**Finding the pressure that gives Cs2InCuI6 (Fm-3m) a target mean nearest-neighbour distance**

The mean nearest-neighbour distance of Cs2InCuI6 (Fm-3m) should come to 3.03 Å, within 0.01 Å. Runs with PBE in VASP 6.6.1 search for the pressure that gives it. The only available settings are 0, 1, 2 and 4 GPa.

The search starts at 2 GPa, which gives 3.05 Å.

Because pressure usually brings the atoms closer together, a value that is too high points to 4 GPa as the next setting. It gives 2.99 Å.

Between the neighbouring settings 2 GPa and 4 GPa the result crosses the target 3.03 Å, yet both miss the tolerance. 2 GPa is the closest, at 3.05 Å, and a straight line between the two results meets the target at roughly 2.7 GPa.